Calculations with PBE in the unnamed code are used to find the pressure that brings the density of HfSi2 (Cmcm) to 7.86 g/cm³, within 0.02 g/cm³. Calculations can be done at -2, -1, 0, 3, 7, 15, 30, 50, 75 and 100 GPa and at no other setting.

The search begins at 0 GPa, with a result of 7.93 g/cm³. It is known that pressure raises the density. With the current value too high, the search continues at -1 GPa, which yields 7.86 g/cm³. This is within the tolerance, and the search ends.